# Matching a target pressure in Cu3SbS4 (I-42m) by varying the isotropic strain

The pressure of Cu3SbS4 (I-42m) is to be brought to −5.9 GPa, within 0.2 GPa. The required isotropic strain is found by runs with PBEsol, done in the unnamed code. Available settings: +0.75, +1.5, +2.25 and +3 %. No other settings can be run.

The starting point is +1.5 %. There, −3.3 GPa is found.
The present value is too high. The side to search is set by a known relation: compressing the lattice raises the pressure. Accordingly +3 % is used. It yields −5.9 GPa.
With this, the tolerance is met after two runs. No further runs are made.